For ErSi2 (P6/mmm), the strain along [0001] under uniaxial stress is sought that gives a uniaxial stress of 1.11 GPa, with a tolerance of 0.20 GPa. All runs use MACE-MPA-0 in MACE. Only the settings -2, -1, +1 and +2 % are available for the calculations.

An initial run at -2 % returns -2.54 GPa. At this stage the result is too low, and more stretching needs more tensile stress. Setting +1 % is therefore run next. It gives 1.22 GPa. At +1 %, with 1.22 GPa, the target is met. The search took two runs.